Which of 11 films with (001) faces has an ionisation energy of 5.20 eV, within 0.20 eV? We calculate the ionisation energy for one candidate at a time, using PBEsol in SIESTA. The crystal structures were relaxed with r2SCAN before these calculations. Earlier calculations give the band gap for each candidate. They are listed in the table below.

```
candidate     crystal structure    film  band gap (eV)
LuVO4(001)               I4_1/a   5.5 Å           2.95
Cu2S(001)              P4_32_12   5.2 Å           1.28
NaSb(001)                P2_1/c  16.4 Å           0.70
Sc2AlN3(001)             I4/mmm   6.5 Å           0.65
ZnSb(001)                  Pbca  12.1 Å           0.36
YWN3(001)                  C2/c  11.6 Å           1.59
Ta2O5(001)                 C2/c  10.7 Å           2.87
MgH2(001)                rutile   9.0 Å           3.26
Y2HfO5(001)                Cmcm  16.1 Å           3.55
HfTiO4(001)                C2/m  19.4 Å           3.13
Sr2PdO3(001)               Immm  12.7 Å           0.21
```

The choice was guided by earlier results for films with (001) faces. In that group, those with a larger band gap mostly have a higher ionisation energy.

The first candidate is ZnSb(001). Its ionisation energy comes out as 4.52 eV.

The value is too low, so the next crystal needs a larger band gap. We try NaSb(001) (0.70 eV) and get 3.17 eV.

NaSb(001) did not behave as expected. Its result is further from the target. This shows that band gap is not the only factor. We keep searching. Since the result is too low, we look for a larger band gap. YWN3(001) has 1.59 eV. Its result is 5.39 eV.

With 5.39 eV, YWN3(001) meets the target. The search took three runs in total.